Calculations with MACE-MPA-0 in MACE 0.3.16 are used to locate the biaxial strain in the (100) plane at which BaCaZrHfO6 (I-4) has an in-plane stress of 1.5 GPa, within 0.3 GPa. Calculations are available only at -1, -0.5, +0.5 and +1 %.

The first run, at −0.5 %, gives −1.6 GPa.

So far the value is too low. It is known that more stretching needs more tensile stress. The next run accordingly used +0.5 % and obtained 1.5 GPa.

The value falls within the tolerance, which ends the search after two runs.